The aim is to find the biaxial strain in the (001) plane at which the in-plane stress of VW (Cmmm) reaches -4.1 GPa, to within 0.7 GPa. Calculations with revPBE in GPAW are used for this. Calculations are restricted to -2, -1, +1 and +2 %, with no values in between.

Starting at +2 % gives 6.8 GPa.
With the result too high and given that more stretching needs more tensile stress, the search moves to +1 %: 3.5 GPa.
The straight line through the two most recent runs meets the target at about -1.3 %. At -1 %, the nearest setting, the result is -3.6 GPa.
The result is close enough to the target, and no further runs are needed.